Crystals that contain hafnium with a target shear modulus: a computational search

The aim is to find, among 11 crystals that contain hafnium, a crystal whose shear modulus equals 117 GPa to within 4 GPa. Candidates are evaluated successively by PET-OMAD-S calculations with UPET 0.3.1. For each candidate, the formation energy has been determined in earlier calculations. These values are collected below.

```
candidate              formation energy (eV/atom)
Zr3Hf3SiC2N3 (Cm)                         −1.2842
Hf2NbMoN4 (P-6m2)                         −1.3463
Zr2HfCN2 (C2/c)                           −1.6872
ZrHf3Ti2N6 (Pm)                           −1.9308
SrHf5 (P2/m)                               0.3144
HfIrSb (half-Heusler)                     −0.8950
Hf3VC2N2 (P3m1)                           −0.7992
HfW2Mo3N6 (P-3m1)                         −0.6713
Hf3Cu4As2 (P-62m)                         −0.5217
Hf3Ge3N8 (R-3m)                           −0.8418
Hf4TiTaNb2Si8 (Cmmm)                      −0.4692
```

Among crystals that contain hafnium, previous calculations indicate that a higher formation energy generally accompanies a lower shear modulus, and the selection is made accordingly.

Calculation of the shear modulus of Hf4TiTaNb2Si8, the first candidate, gives 46 GPa.

With the result too low, Zr3Hf3SiC2N3 is selected for its lower formation energy (−1.2842 eV/atom). Its calculated value is 118 GPa.

With this result, the desired crystal has been found after two runs in total.